For ZnO (wurtzite), the uniaxial strain along z is varied until the shortest interatomic distance comes to 2.002 Å within 0.001 Å. Runs use the unnamed code with PBE. Runs are possible only at 0, +0.6, +1.2, +1.8 and +2.4 %.

Starting at 0 %, the result is 1.999 Å. With the value too low, the search moves toward +0.6 % because stretching a crystal usually moves its atoms apart. That run gives 2.002 Å. With this result inside the tolerance, the search for 2.002 Å is complete.